The aim was to find which of 13 crystals of four elements had a volume per atom of 10.7 Å³, within 0.6 Å³. The volume per atom was calculated with PW91 in GPAW 26.7.0 for one candidate at a time. The mean atomic mass of each candidate was already known and is listed in the following table.

| candidate | structure | mean atomic mass (u) |
|---|---|---|
| Al2InSb2As | I-4m2 | 81.20 |
| ScAl2InO6 | R3 | 30.97 |
| Sr2HfTiO6 | Fm-3m | 49.76 |
| K2TaNbO6 | Fm-3m | 44.80 |
| Al2Ga2As3P | Fmm2 | 56.14 |
| AlInAsP | Pmm2 | 61.92 |
| HfTiGe2O6 | Amm2 | 46.76 |
| Ba2LiAgF6 | Fm-3m | 50.35 |
| Y2AlInN4 | P3m1 | 46.96 |
| YAl3Ga2N6 | P3m1 | 32.78 |
| HfTiPb2O6 | Amm2 | 73.68 |
| AgPdSnSb | P3m1 | 113.69 |
| Y2AlGaO6 | R-3 | 37.05 |

For crystals of four elements, previous results indicated that the mean atomic mass and the volume per atom mostly rose together, those with a higher mean atomic mass having a larger volume per atom. This informed the selection. Starting with AgPdSnSb, the calculation gave 22.6 Å³. As the value exceeded the target, the next candidate was HfTiPb2O6, whose mean atomic mass was lower at 73.68 u. The result was 14.0 Å³. A straight line through the last two results put the target at a mean atomic mass of about 58.33 u. Of the candidates left, Al2Ga2As3P came nearest, at 56.14 u, and it gave 23.0 Å³. Against the expected tendency, Al2Ga2As3P gave a value further from the target, so the mean atomic mass could not account for everything. Being too high, the result led to the choice of YAl3Ga2N6, a crystal with a lower mean atomic mass of 32.78 u, which yielded 12.3 Å³. The value lay above the target, so the search moved to a lower mean atomic mass. For ScAl2InO6, with 30.97 u, the calculation gave 10.3 Å³. This result identified the crystal that had been sought, after five runs.